Selection of a crystal with a required density from crystals of space group C2/m that contain sulfur

This entry records the search for a crystal, among 12 crystals of space group C2/m that contain sulfur, with a density of 6.7 g/cm³, within 0.2 g/cm³. The density is calculated with PBEsol in VASP, one candidate at a time. For all candidates, the mean atomic mass is available in advance, as shown below.

| candidate | mean atomic mass (u) |
|---|---|
| LiInS | 51.27 |
| Ti2NiS4 | 40.38 |
| CrAgS2 | 56.00 |
| GeSnSeS3 | 61.08 |
| Ti5Se2S2 | 51.27 |
| Ge4Te2SeS | 82.09 |
| Na3Lu2YS6 | 58.35 |
| Pb4Te2SeS | 149.38 |
| SnPb4Te3S2 | 139.44 |
| Sn2Pb3S5 | 101.93 |
| Hg2Pb3S5 | 118.31 |
| Sn4Te2SeS | 105.13 |

Among crystals of space group C2/m that contain sulfur, earlier results indicate that a higher mean atomic mass mostly goes with a higher density. The choice of candidates follows this trend.

GeSnSeS3 is taken as the starting candidate, and its density is found to be 4.6 g/cm³.

Too low. The search turns to Sn2Pb3S5, whose mean atomic mass of 101.93 u is higher, and finds 6.8 g/cm³.

The deviation from the target is within the tolerance, which identifies this crystal as the one sought.